The question was at which biaxial strain in the (10-10) plane the volume per atom of Co5CuAg6 (P3m1) reached 14.62 Å³, within 0.03 Å³. It was answered with MACE-MPA-0 calculations in MACE. Runs were available for -3.6, -2.4, -1.2 and 0 %, and only for these.

The first run, at 0 %, gave 14.81 Å³. The result up to this point was too high, and stretching a crystal usually gives it more volume. The search accordingly moved to -2.4 %, where the value was 14.44 Å³. A straight line through the last two runs reached the target at about -1.2 %. The nearest available setting was -1.2 %, which gave 14.62 Å³. This lay close enough to 14.62 Å³, and the search was ended after three runs.